The question: at which biaxial strain in the (010) plane does the volume per atom of Zn4Cd2SnPbTe8 (Pm) reach 31.9 Å³, within 0.1 Å³? We answer it with PET-MAD-S 1.6 calculations in UPET 0.3.1. Runs are possible only at -2.4, -1.2, 0, +1.2 and +2.4 %.

First run: 0 %. Result: 32.8 Å³. So far the value is too high. Physics helps here: stretching a crystal usually gives it more volume. The next run therefore uses -2.4 % and gives 31.8 Å³. That is close enough to 31.9 Å³. We stop here.